We are looking for a crystal among 10 films with (11-20) faces whose surface energy is 1.96 J/m² to within 0.06 J/m². The surface energy is calculated for one candidate after another, using PET-OMAD-S in UPET 0.3.1.

Before starting, it helps to look at the mean nearest-neighbour distance of the candidates, which earlier calculations have already provided.

| candidate | crystal structure | film | mean nearest-neighbour distance (Å) |
|---|---|---|---|
| BaAgAs(11-20) | P6_3/mmc | 6.8 Å | 2.7943 |
| MoSiC2(11-20) | R3m | 6.2 Å | 1.8702 |
| WMoN2(11-20) | P3m1 | 8.7 Å | 1.9761 |
| Al4GaAs2P3(11-20) | R3m | 3.9 Å | 2.3315 |
| NbSiC2(11-20) | R3m | 8.0 Å | 1.9064 |
| HgCdTe2(11-20) | P3m1 | 4.5 Å | 2.7410 |
| CaSi2(11-20) | CdI2 type | 11.6 Å | 2.5906 |
| Al2GaP3(11-20) | P3m1 | 7.7 Å | 2.3314 |
| LiAlO2(11-20) | R-3m | 14.0 Å | 1.9087 |
| AlIn4As5(11-20) | R3m | 6.5 Å | 2.5745 |

For films with (11-20) faces, earlier results show that the mean nearest-neighbour distance and the surface energy mostly move in opposite directions, so that a larger mean nearest-neighbour distance goes with a lower surface energy. We used this trend to pick the next candidate.

We begin the search with Al2GaP3(11-20) and obtain a surface energy of 0.97 J/m². This is too low, so we next take a crystal with a smaller mean nearest-neighbour distance: MoSiC2(11-20), whose mean nearest-neighbour distance is 1.8702 Å. It gives 2.15 J/m². A linear estimate from the last two results points to a mean nearest-neighbour distance of roughly 1.9445 Å. Among the crystals not yet calculated, WMoN2(11-20) is nearest at 1.9761 Å, and we obtain 1.60 J/m². A straight line through the last two results puts the target at a mean nearest-neighbour distance of about 1.9068 Å. Of the candidates left, NbSiC2(11-20) comes nearest, with 1.9064 Å, and it gives 1.97 J/m². This crystal is therefore the one we set out to find, with 1.96 J/m² as the target, and no further candidates needed checking.